The aim is to find the pressure at which the minimum direct gap of NaLaHf2O6 (Amm2) reaches 3.93 eV, to within 0.01 eV. Calculations with PBE in GPAW are used for this. Runs can be performed only at 0, 2, 4 and 6 GPa.

Starting at 6 GPa gives 3.90 eV. The first run used a setting at one end of the available range, and its value was too low. Only settings on one side therefore remain, and the next is 2 GPa, which gives 3.96 eV. By a linear estimate the target lies at about 4.0 GPa. The nearest setting is 4 GPa, and it returns 3.93 eV. This is within the tolerance, so the search ends.